At which biaxial strain in the (001) plane does the mean nearest-neighbour distance of Al5InWO12 (P1) reach 1.9060 Å, within 0.0005 Å? This is answered with PET-OMat-S calculations in UPET 0.3.1. Calculations can be carried out only at the following settings: -0.5, 0, +0.5 and +1 %.

The search starts at 0 %, which gives 1.9028 Å.

It is known that stretching a crystal usually moves its atoms apart. With the current value too low, the search moves to +1 %, and the run returns 1.9095 Å.

The last two runs, joined by a straight line, put the target near +0.48 %. +0.5 % is the closest available setting and gives 1.9061 Å.

This meets the target of 1.9060 Å within the tolerance, and no further runs are needed after three runs.